Target: minimum direct gap of Si3N4 (I-43d) equal to 5.438 eV, tolerance 0.010 eV. Variable: biaxial strain in the (001) plane. Method: HSE06@PBE. Program: GPAW. Structures used in these calculations had been relaxed with PBE. Runs are available only at the following settings: 0, +1, +2 and +3 %.

Starting at 0 %, the result is 5.678 eV. The initial run, at the outermost available setting, gave a value that is too high. One side of the range is left. +2 % is tried next and yields 5.530 eV. The last two results, joined by a straight line, put the target near +3.2 %. The run is made at +3 %, the closest available setting, and gives 5.438 eV. This value lies within the tolerance around the target of 5.438 eV, so the search stops here.